Search over biaxial strain in the (010) plane for a prescribed effective electron mass of BaCaTi2O6 (Amm2)

The question addressed here is which biaxial strain in the (010) plane gives BaCaTi2O6 (Amm2) an effective electron mass of 0.84 mₑ, with a tolerance of 0.01 mₑ. The answer is obtained from PBEsol calculations in VASP. Calculations are available only at the following settings: -1.5, 0, +1.5 and +3 %.

Starting at 0 %, the value obtained is 0.67 mₑ.

The result lies below the target. To establish which way the value moves, a further run is made at +3 %. It yields 0.84 mₑ.

This value agrees with the target of 0.84 mₑ within the tolerance, so no further run is required.